The task is to find the pressure at which Si3Ge (C2/m) has a change in volume per atom of -1.078 %, to within 0.100 %. The calculations use r2SCAN in GPAW. Only 1, 2, 3 and 4 GPa can be chosen as settings for a run.

We start at 4 GPa and obtain -3.958 %. The first run used a setting at one end of the range, and its value came out too low. That leaves only settings on one side, so the next run uses 3 GPa, which gives -3.041 %.

Fitting a straight line through the last two results gives about 0.9 GPa. The next run is at 1 GPa, as close as we can get, and it gives -1.069 %. The target is met at 1 GPa, where the result is -1.069 %. In all we needed three runs.

The following table summarises the runs discussed so far, from first to last.

```
pressure (GPa)  change in volume (%)
4                             -3.958
3                             -3.041
1                             -1.069
```